Picking one of the crystals of space group Cm by its density of states near the Fermi level

We go through 8 crystals of space group Cm one at a time, computing the density of states near the Fermi level with PBE+rVV10L in VASP, until one lands within 0.010 states/eV per atom of 0.517 states/eV per atom. The structures come from an earlier relaxation with PBEsol, a different method from the one used here. Each candidate comes with a known mean atomic mass, as follows:

\begin{tabular}{lr}
\hline
candidate & mean atomic mass (u) \\
\hline
Ta2V3CN4 & 58 \\
Ir4SiGe3 & 127 \\
Co4SiGe3 & 60 \\
Ni4SiGe3 & 60 \\
Ti4SiGe3 & 55 \\
Ta2W3CN4 & 98 \\
Ta2Nb3CN4 & 71 \\
Ti3Ta2CN4 & 57 \\
\hline
\end{tabular}

For crystals of space group Cm, earlier results link a higher mean atomic mass to a lower density of states near the Fermi level in most cases. That guides which candidate comes next.

The calculation for Ta2Nb3CN4, our first pick, gives 0.324 states/eV per atom. Too low. We pick Ti4SiGe3 with a lower mean atomic mass of 55 u and obtain 0.830 states/eV per atom. The result lies above the target. Next is Co4SiGe3, whose mean atomic mass is higher (60 u), and it yields 0.518 states/eV per atom. This crystal fits 0.517 states/eV per atom, so the search closes after three runs.